The question is which of 12 films with (0001) faces has a surface energy of 2.735 J/m², within 0.070 J/m². The surface energy is calculated for one candidate at a time, with PET-MAD-S 1.6 in UPET.

The following table lists the mean nearest-neighbour distance of the candidates. Each value is taken from earlier calculations.

| candidate | crystal structure | film | mean nearest-neighbour distance (Å) |
|---|---|---|---|
| Mn3Ir(0001) | P6_3/mmc | 4.0 Å | 2.33 |
| Ni3Sn(0001) | P6_3/mmc | 6.4 Å | 2.53 |
| Ti3Sn(0001) | P6_3/mmc | 4.7 Å | 2.77 |
| Si3N4(0001) | P6_3/m | 7.3 Å | 1.67 |
| TaSiGe(0001) | P3_212 | 4.4 Å | 2.56 |
| Co3Si(0001) | P6_3/mmc | 3.9 Å | 2.36 |
| Ag(0001) | P6_3/mmc | 16.3 Å | 2.91 |
| Al2Cu(0001) | CdI2 type | 6.2 Å | 2.61 |
| AlCoW(0001) | P3_112 | 6.4 Å | 2.44 |
| LaAu3(0001) | P6_3/mmc | 4.7 Å | 2.95 |
| Mg2PtSn(0001) | P6_3/mmc | 8.4 Å | 2.74 |
| SiO2(0001) | P3_221 | 11.0 Å | 1.59 |

Earlier results for films with (0001) faces help here. In them, mean nearest-neighbour distance and surface energy mostly move in opposite directions. The choice of candidate follows from this.

First, Co3Si(0001) is calculated. Its surface energy is 2.416 J/m².

The result is too low. The search moves to a smaller mean nearest-neighbour distance. The next candidate is Mn3Ir(0001), at 2.33 Å. It yields 2.770 J/m².

This value is close enough to 2.735 J/m². The search is complete after two runs.